# Finding the biaxial strain in the (001) plane that gives SrTi2PbO6 (P4/mmm) a target density

The question is at which biaxial strain in the (001) plane the density of SrTi2PbO6 (P4/mmm) reaches 6.92 g/cm³, within 0.02 g/cm³. This is answered by calculations with r2SCAN+rVV10 in VASP 6.6.1. Apart from -2, -1, 0, +1 and +2 %, no settings are accessible to the runs.

The initial run was done at 0 % and yields 6.75 g/cm³. The value so far is too low. Since stretching a crystal usually lowers its density, the next run uses -2 %, which gives 6.92 g/cm³. This falls within the tolerance, so the search is complete after two runs.